Task: find the biaxial strain in the (001) plane that gave NiSi (Pnma) a volume per atom of 11.90 Å³, to within 0.02 Å³. The calculations were done with PET-OMat-S in UPET 0.3.1. The available settings were -3, -2, -1 and 0 %, and no calculations were made between or beyond them.

A first run was made at 0 %. It gave 12.12 Å³. Given a value that was too high, and given that stretching a crystal usually gives it more volume, the search moved to -1 %. The calculation returned 12.00 Å³. The linear estimate from the last two runs was about -1.8 %. The closest setting available was -2 %, and it gave 11.90 Å³. The search was finished after three runs: at -2 %, the value came to 11.90 Å³.